# Which share of Cs replaced by Rb gives CsO (Immm) the desired refractive index

Target: a refractive index of 1.678 for CsO (Immm), within 0.006. Setting: share of Cs replaced by Rb. Method: PBEsol in VASP 6.6.1. Calculations are available only at 0, 16.7, 50, 83.3 and 100 %.

At 100 %, the result is 1.665. The search began at an end of the available settings. That result falls short of the target. The next candidate is 50 %, on the only side left. It yields 1.743.

The results at 50 % and 100 % lie on either side of the target. A run at 83.3 % gives 1.693. Results for 83.3 % and 100 % enclose the target of 1.678. These settings are neighbours, and both miss the tolerance. The best result is 1.665, for 100 %. Interpolating linearly gives an estimate of about 92 %.